This search finds the pressure for which GaB3P2N2 (Pmm2) reaches an effective electron mass of 0.495 mₑ, with a tolerance of 0.006 mₑ. Runs use rVV10 in the unnamed plane-wave code. Calculations can be set up at 0, 2, 4 and 8 GPa and at no other settings.

At 0 GPa, the result is 0.513 mₑ. The first run already used a setting at the end of the range, and its value came out too high. That leaves only the settings on one side of it, so the next run uses 2 GPa. It gives 0.483 mₑ. Look at 0 GPa and 2 GPa. No other setting lies between them. The target of 0.495 mₑ falls between their results. But both results miss the tolerance. So the search ends with 2 GPa as the closest, at 0.483 mₑ. Drawing a straight line between the two results gives about 1.2 GPa.